Calculations with PBE in CP2K 2026.2 are used to determine the strain along [010] under uniaxial stress at which the minimum direct gap of Si3GeO8 (Cmmm) equals 3.56 eV, within 0.01 eV. Runs can be performed at -2.25, -1.5, -0.75 and 0 %, and at no other setting.

The first run, at 0 %, gives 3.42 eV.

The first run used the extreme setting at one end of the available range, and its value was already too low. Only settings on one side of it could therefore raise the value, and the next run used -0.75 %, which gave 3.49 eV.

From a straight line through the two latest runs, the target lies at about -1.50 %. The nearest setting available is -1.5 %. It gives 3.56 eV.

The deviation from the target is within the tolerance. The search therefore ends.